Crystals of space group P6_3mc screened for a given density

This search went through 15 crystals of space group P6_3mc to find one with a density of 8.5 g/cm³, within 0.3 g/cm³, with the density obtained for each candidate in turn from SevenNet-0 calculations in SevenNet 0.13.0. Before the search, the mean atomic mass of every candidate was already known. The values are listed here.

```
candidate  mean atomic mass (u)
CaIn2SbP                   84.5
Zn2SeS                     60.4
Zn2CuO3                    40.4
ZnS                        48.7
TiC                        29.9
SiGeO4                     27.5
K2NaP                      33.0
ZrSiO4                     30.6
SnPb2C                    136.3
WSiC2                      59.0
LiRuN                      40.7
SnSiO4                     35.1
LaAuSn                    151.5
Y2AlN3                     41.1
TiSi2C3                    23.3
```

Among crystals of space group P6_3mc, earlier results indicated that the density was mostly higher where the mean atomic mass was higher. The search was guided by this.

1. The calculation for the first candidate, ZnS, gave 4.0 g/cm³.
2. The value fell short of the target, so the search turned to a crystal with a higher mean atomic mass, SnPb2C at 136.3 u. The result was 8.5 g/cm³.

That result matched 8.5 g/cm³ within the tolerance, so the search stopped after two runs.